### Adjusting biaxial strain in the (001) plane to reach a chosen volume per atom for NaAu2 (cubic Laves)

Aim: find the biaxial strain in the (001) plane at which NaAu2 (cubic Laves) has a volume per atom of 20.044 Å³, within 0.020 Å³. The runs use r2SCAN in the unnamed code. Only -1.5, -1, -0.5 and 0 % are on offer as run settings.

Starting at -1 %, the result is 20.008 Å³. Current result too low. Physically, stretching a crystal usually gives it more volume. That points towards 0 %, which returns 20.164 Å³. Between -1 % and 0 % the value passes the target, so -0.5 % is tried next. Result: 20.086 Å³. Closing this one unmatched. -1 % is the closest result (20.008 Å³), but like its neighbour it sits outside the tolerance. Since 20.044 Å³ lies between the results for -1 % and -0.5 %, a straight-line estimate puts it at about -0.77 %.